Selecting from crystals of space group P3m1 by maximum zone-centre phonon frequency without LO shift

Which of 11 crystals of space group P3m1 has a maximum zone-centre phonon frequency without LO shift of 233.5 cm⁻¹, to within 8.0 cm⁻¹? We calculate the maximum zone-centre phonon frequency without LO shift with PET-MAD-S 1.6 in UPET 0.3.1, one candidate at a time.

The volume per atom of each candidate is known from earlier calculations and is listed below.

| candidate | volume per atom (Å³) |
|---|---|
| Ga3In3As2N4 | 16.89 |
| HgCdSe2 | 29.33 |
| K3BiSbCl9 | 32.69 |
| GeSn2Pb | 33.66 |
| Zr2GeSn | 23.96 |
| Ga4SbAs2P | 23.60 |
| Al4SbAs2P | 23.86 |
| GaAgTeSe | 28.28 |
| In4SbAs2P | 29.22 |
| Na2LiBr2Cl | 22.94 |
| Ca2SbCl | 34.13 |

The choice is guided by what earlier results show for crystals of space group P3m1, namely that a larger volume per atom mostly comes with a lower maximum zone-centre phonon frequency without LO shift.

We calculate GeSn2Pb first and obtain 243.4 cm⁻¹. Too high. The next candidate, Ca2SbCl, has a larger volume per atom (34.13 Å³) and gives 238.9 cm⁻¹. Since the result lies within the tolerance, this is the crystal sought and no further candidates need checking.